Goal: a volume per atom of 27.24 Å³ for CdSe (wurtzite), within 0.07 Å³, by adjusting the pressure. All runs use PBEsol in VASP. Calculations can be run at 0, 1, 2 and 3 GPa, but not at values in between or beyond these.

My first run is at 0 GPa and gives 28.25 Å³.

The value so far is too high. Since pressure lowers the volume per atom, I moved to 2 GPa, which gave 27.27 Å³.

With that, the target is met and no further runs are needed.